The aim here is to find which of 13 crystals that contain boron has a Young's modulus of 312.32 GPa within 20.00 GPa, calculating the Young's modulus with HSE06 in the unnamed code for one candidate at a time.

Earlier calculations give the volume per atom of every candidate, and these values are collected in the following table.

| candidate | volume per atom (Å³) |
|---|---|
| TaB (rock salt) | 11.979 |
| Ta3NbB4 (Pm-3m) | 12.005 |
| AlB2SbP2 (P3m1) | 16.655 |
| GaB2SbAs2 (P3m1) | 18.019 |
| AlB2SbAs2 (P3m1) | 18.123 |
| VWB4 (Pmma) | 8.181 |
| Al2B4Sb2As3P (Cm) | 17.741 |
| WB (I4_1/amd) | 10.265 |
| AlB2SbAsP (Cm) | 17.366 |
| TaNb3B4 (Pm-3m) | 12.044 |
| In3BN4 (P-43m) | 12.368 |
| TaVB4 (Pmma) | 8.414 |
| Al2B4Sb2AsP3 (Cm) | 17.008 |

For crystals that contain boron, previous results indicate that the Young's modulus is mostly lower when the volume per atom is larger, and the search made use of this. For AlB2SbP2, the first candidate, the calculated Young's modulus is 198.55 GPa. As the result falls short of the target, TaNb3B4, with a smaller volume per atom of 12.044 Å³, is calculated next and gives 402.51 GPa. The value is too high, which points to a crystal with a larger volume per atom, and In3BN4, whose volume per atom is 12.368 Å³, yields 229.24 GPa. After three runs, the search closes without finding the crystal. The rule that guided it, applied to the values obtained, calls for a volume per atom from 12.044 Å³ to 12.368 Å³, but no remaining candidate has a volume per atom in that range. The closest value came from In3BN4, which gave 229.24 GPa.